## The pressure at which SiSnC3 (R3m) reaches a set lattice parameter a

This section looks for the pressure that gives SiSnC3 (R3m) a lattice parameter a of 3.1305 Å, within 0.0040 Å. All runs use MACE-MPA-0 in MACE. Calculations are available only at 0, 4, 8 and 12 GPa.

The starting point is 0 GPa. There the value is 3.1829 Å. A result that is too high calls for a change of setting. The change is chosen because pressure usually shortens the lattice parameters. 8 GPa is taken next. It yields 3.1312 Å. The tolerance is met. The search took two runs in total.